Identification of a crystal of prescribed surface energy among films that contain magnesium

A surface energy of 0.97 J/m², to within 0.03 J/m², is sought among 13 films that contain magnesium. One candidate at a time is calculated with PBE in VASP 6.6.1. The mean nearest-neighbour distance of each candidate is known from earlier calculations and is listed in the following table.

| candidate | crystal structure | film | mean nearest-neighbour distance (Å) |
|---|---|---|---|
| CaMg2Bi2(0001) | P-3m1 | 15.2 Å | 2.98 |
| CaMg(100) | Cmmm | 3.9 Å | 3.34 |
| MgSiP2(10-10) | R-3m | 5.1 Å | 2.40 |
| Mg2ZnCdO4(110) | P4mm | 11.1 Å | 2.11 |
| BaMg2N2(110) | P2/m | 10.7 Å | 2.18 |
| BaSrMg2(010) | Cm | 6.1 Å | 3.31 |
| MgSnO3(0001) | R-3 | 19.0 Å | 2.04 |
| MgBeO2(11-20) | P3m1 | 9.1 Å | 1.68 |
| MgPb2Te2Se(110) | I4mm | 9.4 Å | 2.92 |
| MgZnO2(11-20) | P-6m2 | 3.5 Å | 1.95 |
| Mg5ZnO6(100) | C2/m | 6.4 Å | 2.11 |
| MgSiN2(010) | Pna2_1 | 13.0 Å | 1.81 |
| MgAlGaO4(11-20) | R3m | 4.8 Å | 1.84 |

In earlier results for films that contain magnesium, the mean nearest-neighbour distance and the surface energy mostly change in opposite directions: a larger mean nearest-neighbour distance is accompanied by a lower surface energy. The choice of candidates follows this trend. The search is begun with CaMg(100), for which 0.59 J/m² is obtained. The value falls short of the target. Next, MgPb2Te2Se(110) is chosen for its smaller mean nearest-neighbour distance (2.92 Å), and 0.19 J/m² is obtained. The result for MgPb2Te2Se(110) moved away from the target, contrary to the rule of thumb, so the mean nearest-neighbour distance is evidently not the only factor. The search is continued. As the value lies below the target, MgZnO2(11-20) is selected, having a smaller mean nearest-neighbour distance of 1.95 Å. It gives 0.99 J/m². This crystal is accordingly taken as the one that was looked for, and no further crystals are examined.